Which of 11 films that contain nitrogen has an electron affinity of 2.575 eV, within 0.100 eV? We answer this one candidate at a time. Each calculation uses HSE06@PBE in GPAW. All structures had been relaxed with r2SCAN before this step.

The band gap of every candidate is known from earlier calculations. It is shown below.

| candidate | crystal structure | film | band gap (eV) |
|---|---|---|---|
| Ca2BrN(11-20) | R-3m | 7.3 Å | 2.1 |
| Li4HN(001) | I4_1/a | 12.3 Å | 1.9 |
| InAlN2(11-20) | R3m | 9.9 Å | 1.9 |
| NaNO2(110) | Imm2 | 15.2 Å | 4.4 |
| GeSnN2(010) | Ima2 | 3.8 Å | 1.8 |
| AlGa3P2N2(010) | Cm | 5.3 Å | 1.9 |
| Sr4MgZnN4(100) | Cmmm | 5.4 Å | 1.2 |
| Si2SnN4(010) | P2_1/m | 7.6 Å | 1.1 |
| BaCSNCl(010) | P2_1/m | 9.3 Å | 5.3 |
| MgGeN2(11-20) | R3m | 9.6 Å | 1.9 |
| AlBPN(11-20) | P3m1 | 11.1 Å | 2.3 |

Earlier results for films that contain nitrogen show a pattern. Those with a larger band gap mostly have a smaller electron affinity. This guides the choice. The first calculation is for AlBPN(11-20). It yields 3.099 eV. The value is too high. We choose NaNO2(110), whose band gap is larger, at 4.4 eV. It returns 2.634 eV. This crystal fits. The search is complete after two runs.